# Looking for a target formation energy among crystals of space group I4_1/amd

Using LDA in VASP 6.6.1, we calculate the formation energy of 9 crystals of space group I4_1/amd one by one until one comes within 0.100 eV/atom of −1.928 eV/atom.

For each candidate, the mean nearest-neighbour distance is already known from earlier calculations:

<table>
<tr><th>candidate</th><th>mean nearest-neighbour distance (Å)</th></tr>
<tr><td>ThGeO4</td><td>1.8496</td></tr>
<tr><td>Ta2N</td><td>2.1351</td></tr>
<tr><td>ZrNbN2</td><td>2.2068</td></tr>
<tr><td>V2N</td><td>1.9190</td></tr>
<tr><td>ZrSiO4</td><td>1.7058</td></tr>
<tr><td>CaSi2</td><td>2.5279</td></tr>
<tr><td>ThO2</td><td>2.2802</td></tr>
<tr><td>GaCuSe2</td><td>2.5722</td></tr>
<tr><td>TaO2</td><td>1.9952</td></tr>
</table>

For crystals of space group I4_1/amd, earlier results suggest that the mean nearest-neighbour distance and the formation energy tend to rise together: a larger mean nearest-neighbour distance mostly means a higher formation energy. That guides which candidate to try. Our first calculation is for ThO2. The result is −4.016 eV/atom. The result is below the target, so we move to a larger mean nearest-neighbour distance and try GaCuSe2, at 2.5722 Å. It gives −0.268 eV/atom. Drawing a straight line through the last two points, the target should be near a mean nearest-neighbour distance of 2.4429 Å. We take CaSi2 (2.5279 Å), the nearest one left, and get −0.462 eV/atom. The search ends here. From the numbers so far and the rule guiding the search, the crystal we want needs a mean nearest-neighbour distance somewhere between 2.2802 Å and 2.5279 Å. None of the candidates still untested falls in that range, so we are stopping. The best we saw was CaSi2, with −0.462 eV/atom.